### Finding a wanted band gap among crystals that contain gallium

Among 9 crystals that contain gallium, I searched for one with a band gap of 3.925 eV, within 0.200 eV. The calculations used revPBE in SIESTA, one candidate per run. I took structures that had already been relaxed with LDA. The mean atomic mass is already known for each candidate. Here it is:

```
candidate	structure	mean atomic mass (u)
AlGaO3	R32	29
Al2GaInO6	P-3m1	33
La2TiGaO6	P4/mmm	49
Ga3InCu4O8	C2/m	44
Mg2Sc2AlGaO8	Pm	26
Ga2BiAs	R3m	106
Al2Ga2InAs5	R3m	68
Al2GaInS6	R3	43
AlGa4P5	R3m	46
```

The choice was guided by earlier results for crystals that contain gallium. In those, a higher mean atomic mass mostly came with a smaller band gap.

The search began with Ga2BiAs. That gives 0.000 eV.

Too low, so I picked AlGa4P5, whose mean atomic mass is lower at 46 u. Its result is 1.608 eV.

The value is too low. Next came Mg2Sc2AlGaO8, with a lower mean atomic mass of 26 u. That gives 4.011 eV.

That settles it, after three runs in total.